### Finding the biaxial strain in its plane that gives WMoTe4 (single layer) a target ionisation energy

At which biaxial strain in its plane does the ionisation energy of WMoTe4 (single layer) reach 4.907 eV, within 0.007 eV? Calculations with PBEsol in GPAW 26.7.0 answer this. Calculations are available only at the following settings: 0, +0.8, +1.6 and +2.4 %.

We start at 0 % and obtain 4.856 eV. Starting at an extreme setting gave a value below the target. The remaining candidates therefore all lie on one side, and +0.8 % is tried next. The result is 4.888 eV.

The last two runs, joined by a straight line, point to about +1.28 %. The run at +1.6 %, the nearest setting, gives 4.922 eV. No setting meets the tolerance. The target of 4.907 eV lies between the results for the neighbouring settings +0.8 % and +1.6 %, but neither is close enough. The nearer one is +1.6 %, with 4.922 eV. A straight line between the two results reaches the target at about +1.25 %.